# Searching crystals that contain niobium for a given mean nearest-neighbour distance

Take 8 crystals that contain niobium. We're looking for a mean nearest-neighbour distance of 2.020 Å, to within 0.020 Å. We compute one candidate at a time, with LDA in SIESTA 5.4.2. First, the mean atomic mass. We already have it for all of them:

| candidate | structure | mean atomic mass (u) |
|---|---|---|
| NaNbN2 | R-3m | 35.98 |
| NaNbO3 | Amm2 | 32.78 |
| HfNbO4 | P2_1 | 55.90 |
| NbMnAlCo | F-43m | 58.44 |
| NbW3SeS7 | Pm | 78.98 |
| TaNbBr2N2 | P3m1 | 76.95 |
| Nb3Al | Pm-3n | 76.43 |
| NbBiTe4 | Pmn2_1 | 135.38 |

In crystals that contain niobium, earlier results link the two. A higher mean atomic mass mostly means a larger mean nearest-neighbour distance. We let that steer the choice. Start with NaNbN2. It comes out at 2.185 Å. The value is too high, so we move to a lower mean atomic mass. We take NaNbO3 (32.78 u) and get 2.022 Å. So this is the crystal we were looking for.